The task is to find, among 10 sheets that contain iodine, a crystal with an ionisation energy of 4.236 eV, to within 0.050 eV. Each candidate is calculated separately with PBE+D3(BJ) in GPAW 26.7.0. Earlier calculations provide a useful starting point. The table lists the mean nearest-neighbour distance of every candidate.

\begin{tabular}{lrr}
\hline
candidate & form & mean nearest-neighbour distance (Å) \\
\hline
CaMg2I6 & 2 layers & 2.9443 \\
Cd2AsI & single layer & 2.6796 \\
BiSbI6 & 2 layers & 3.0438 \\
CdGeI4 & 3 layers & 3.0000 \\
BiI3 & 3 layers & 3.0921 \\
NaGeI3 & single layer & 2.8074 \\
SbI3 & 2 layers & 3.0260 \\
CuAgI2 & single layer & 2.7245 \\
AsI3 & 2 layers & 2.8699 \\
MgI2 & single layer & 2.9183 \\
\hline
\end{tabular}

In earlier results for sheets that contain iodine, crystals with a larger mean nearest-neighbour distance mostly show a higher ionisation energy. The choice of candidate follows this trend.

We begin with CdGeI4. Its ionisation energy comes out as 5.821 eV. Too high. To bring the value down, we move to a smaller mean nearest-neighbour distance. The next candidate is CuAgI2 with 2.7245 Å, and it gives 5.023 eV. We are above the target, so the next crystal should have a smaller mean nearest-neighbour distance. Cd2AsI fits, with 2.6796 Å, and gives 4.207 eV. The result lies within the tolerance, so we have found the crystal we wanted after three runs.